Which pressure gives Al3B5N8 (Amm2) the lattice parameter a we want

Using rev-vdW-DF2 in Quantum ESPRESSO, we look for the pressure at which Al3B5N8 (Amm2) reaches a lattice parameter a of 2.6659 Å, allowing 0.0020 Å either way. Runs can only be done at the following settings: 0, 2, 4 and 6 GPa.

Our first run is at 4 GPa, with a result of 2.6531 Å.

Given that pressure usually shortens the lattice parameters, and with the last value too low, the search moves on to 2 GPa. That run gives 2.6652 Å.

That lands within the tolerance, so we are done after two runs.